Among 11 films with (100) faces, one with an ionisation energy of 4.21 eV, within 0.10 eV, is sought. Candidates are calculated one at a time with PBEsol in VASP.

From earlier calculations, the band gap of every candidate is already known.

```
candidate       crystal structure    film  band gap (eV)
Ca2PtO4(100)                 Pbam  11.4 Å          0.489
In2SeS(100)                Pmn2_1   6.1 Å          0.670
YSc2InN4(100)              I4/mmm   7.0 Å          0.967
HfGeO4(100)                 I-4m2   7.7 Å          2.753
HfSnO4(100)                  Cmmm  13.5 Å          1.447
MgF2(100)                  rutile   4.6 Å          6.479
Mg2Sn3O8(100)                C2/m  14.8 Å          2.455
MgGeN2(100)                Pna2_1   8.3 Å          1.369
ZnCd2SeS2(100)               Imm2   6.1 Å          1.811
Si2Ge2SnC(100)               Imm2   3.6 Å          0.789
NaAgO2(100)                  C2/m   5.6 Å          0.770
```

The choice rests on earlier results for films with (100) faces, in which a larger band gap mostly comes with a higher ionisation energy.

The first calculation, for MgGeN2(100), gives 4.91 eV.

The result is too high. Next is In2SeS(100), whose band gap is smaller at 0.670 eV, and it gives 5.42 eV.

In2SeS(100) goes the wrong way, which shows that band gap is not all that matters. The search continues from here. Since the value is too high, Ca2PtO4(100) follows, with its smaller band gap of 0.489 eV. The result is 4.18 eV.

Its result matches the target of 4.21 eV within the tolerance, and the search stops after three runs.